# Selection from crystals that contain magnesium by formation energy

Here the question is which of 12 crystals that contain magnesium reaches a formation energy of -1.02 eV/atom within 0.06 eV/atom, answered by calculating one candidate at a time with PBEsol in VASP. For reference, the table below lists the mean nearest-neighbour distance of all candidates, taken from earlier calculations.

| candidate | structure | mean nearest-neighbour distance (Å) |
|---|---|---|
| MgAl2AgAu2 | P-3m1 | 2.69 |
| Mg7HgTe2S6 | P3m1 | 2.49 |
| Mg2SnS3 | P-3m1 | 2.66 |
| MgZn7O8 | Pm | 1.97 |
| MgMnTe2 | P-3m1 | 2.89 |
| Li3MgGa4 | P-4m2 | 2.74 |
| MgCd4HgSeS5 | Cm | 2.51 |
| CaMgAsBr | Pmm2 | 2.67 |
| MgSc | CsCl type | 3.09 |
| MgHg2Te3 | P3m1 | 2.81 |
| MgZr2PbO6 | Pmm2 | 2.02 |
| MgCdPb2As4 | I-4 | 2.64 |

Earlier results for crystals that contain magnesium show that those with a larger mean nearest-neighbour distance mostly have a higher formation energy. This trend guided the choice of candidates.

To begin, Li3MgGa4 is taken, giving a formation energy of -0.22 eV/atom. As the value is above the target, Mg7HgTe2S6 is chosen next for its smaller mean nearest-neighbour distance of 2.49 Å, and it gives -1.07 eV/atom. Hence this crystal is the one being looked for, and no further candidates need to be examined.